**Choosing the biaxial strain in its plane that gives CoCl2 (single layer) a target maximum zone-centre phonon frequency without LO shift**

Let us find the biaxial strain in its plane at which CoCl2 (single layer) reaches a maximum zone-centre phonon frequency without LO shift of 238.7 cm⁻¹, to within 0.9 cm⁻¹. We try settings one at a time, calculating each with Quantum ESPRESSO at the PBE level. Keep in mind that results can be obtained for 0, +1.2, +2.4 and +3.6 % only, so those are the settings we can check.

At 0 %, the first calculation gives 245.5 cm⁻¹. We began at one end of the range and got a value above the target. The search can only continue in one direction now. Trying +2.4 % gives 231.8 cm⁻¹. Drawing a straight line through the last two points, we expect the target near +1.2 %. We run the closest setting, +1.2 %, and get 238.5 cm⁻¹. That is within the tolerance of the target, so no further runs are needed.